In this section I look among 14 crystals of space group Cmc2_1 for one whose longitudinal speed of sound is 6.959 km/s, to within 0.200 km/s. Each candidate was calculated in turn with PBEsol, using the unnamed plane-wave code. The following table summarises the volume per atom of each candidate, taken from calculations carried out earlier.

| candidate | volume per atom (Å³) |
|---|---|
| Ti2N2O | 16.24 |
| LaTaO4 | 13.49 |
| Ga2BP3 | 16.75 |
| SrZnF4 | 13.64 |
| Ga3P2N | 16.67 |
| Ge2N2O | 13.86 |
| InB2N3 | 8.28 |
| B3As2N | 10.52 |
| Al2InN3 | 11.98 |
| Si2Ge3Sn | 23.31 |
| Al2GaN3 | 10.77 |
| Sr2MgSb2 | 33.02 |
| Ge2As2O | 20.97 |
| B3P2N | 9.44 |

Among crystals of space group Cmc2_1, a larger volume per atom has mostly gone together with a lower longitudinal speed of sound in earlier results, and I let this guide my choice.

The first candidate is Al2GaN3, with a longitudinal speed of sound of 9.062 km/s.

The result is above the target. Moving to a larger volume per atom, I took Ga3P2N, at 16.67 Å³, which gives 6.399 km/s.

A linear estimate from the last two results places the target near a volume per atom of 15.43 Å³. The closest remaining candidate is Ti2N2O (16.24 Å³), which gives 7.014 km/s.

The search is over: this is the crystal that meets the target of 6.959 km/s.